We search 11 crystals that contain tellurium for a maximum zone-centre phonon frequency without LO shift of 246 cm⁻¹, allowing 7 cm⁻¹ either way. One candidate at a time, the maximum zone-centre phonon frequency without LO shift is calculated with PBE in GPAW. Earlier calculations give us a starting point: the mean nearest-neighbour distance of each candidate, shown in the table below.

| candidate | mean nearest-neighbour distance (Å) |
|---|---|
| Sn2TeSe (R-3m) | 3.078 |
| Zn4TeSeS2 (P3m1) | 2.413 |
| GaCuTeSe (Cc) | 2.493 |
| Zn2TeSe (P-4m2) | 2.550 |
| Ga2In2Te3Se (Fmm2) | 2.770 |
| LiInTe2 (P-4m2) | 2.777 |
| GeTe (R3m) | 2.847 |
| Ba3Te2Se (P-6m2) | 3.461 |
| Pb2TeS (R-3m) | 3.087 |
| CeTeO (half-Heusler) | 2.917 |
| MgCu2Te2 (P-4m2) | 2.707 |

Earlier results show that, for crystals that contain tellurium, the maximum zone-centre phonon frequency without LO shift is mostly lower where the mean nearest-neighbour distance is larger. This is the rule we use to pick candidates. Our first calculation is for Zn4TeSeS2, with a result of 316 cm⁻¹. Too high. The next candidate should have a larger mean nearest-neighbour distance, so we pick MgCu2Te2, with 2.707 Å, and get 247 cm⁻¹. So this crystal is the one we were searching for, and we can stop here.